The aim is to find the strain along [001] under uniaxial stress at which Ba2ZrTiO6 (P4/mmm) has a uniaxial stress of -5.57 GPa, to within 0.50 GPa. The runs use rigid-ion Morse in LAMMPS. Calculations can be done at -2, -1, +1 and +2 % and at no other setting.

We start at -1 % and get -2.66 GPa. So far the result is too high. We know that more stretching needs more tensile stress. That points to -2 %, which gives -5.63 GPa. Close enough to the target of -5.57 GPa. The search ends after two runs.